Among 13 crystals of space group C2, we seek one with a band gap of 2.59 eV to within 0.20 eV, calculating the band gap with PBEsol in the unnamed code for one candidate at a time. The candidates are listed below together with their mean nearest-neighbour distance, as obtained in earlier calculations.

```
candidate    mean nearest-neighbour distance (Å)
In3AgAu                                     2.82
Hf3GeO8                                     1.85
Al2GaAg3Se6                                 2.46
SnC2O6                                      1.44
Mg6TeS5                                     2.47
Mg2Cd2HgTe5                                 2.79
ZrPtSi2Ge2                                  2.63
Si5Sn7                                      2.54
ZrTiSi2Ge2                                  2.63
Li4ZrCO6                                    1.69
TiMoN2                                      2.07
Ge3SnS8                                     2.24
ZnCd5Se6                                    2.60
```

Previous results for crystals of space group C2 reveal an inverse correlation: those with a larger mean nearest-neighbour distance mostly exhibit a smaller band gap. This informs the order of evaluation.

The initial calculation, for TiMoN2, returns a band gap of 0.00 eV. As this falls short of the target, a crystal with a smaller mean nearest-neighbour distance is chosen next: SnC2O6, with 1.44 Å, which gives 2.70 eV. The target is reproduced within the tolerance, and this crystal is accordingly selected.